Among 10 crystals of space group P-3m1 that contain selenium, which has a density of 5.95 g/cm³, within 0.10 g/cm³? We calculate the density for one candidate after another with LDA in VASP. The table lists the known mean atomic mass of every candidate.

| candidate | mean atomic mass (u) |
|---|---|
| Sr2TiNbSe6 | 79 |
| Sn3Se2S4 | 71 |
| HfSnSe4 | 102 |
| Bi2SbSe3 | 129 |
| WMoSe4 | 99 |
| Ga2Ge2Se5 | 76 |
| Ba2TiNbSe6 | 89 |
| Ca2TiNbSe6 | 69 |
| Sn5Se2S8 | 67 |
| TiNbPb2Se6 | 103 |

Earlier results for crystals of space group P-3m1 that contain selenium show that those with a higher mean atomic mass mostly have a higher density. This guides the choice of the next candidate.

The first run concerns Bi2SbSe3 and gives 8.32 g/cm³. The value exceeds the target, so the choice moves to a lower mean atomic mass. Ba2TiNbSe6 (89 u) gives 6.02 g/cm³. Since this agrees with the target 5.95 g/cm³, the crystal sought has been found.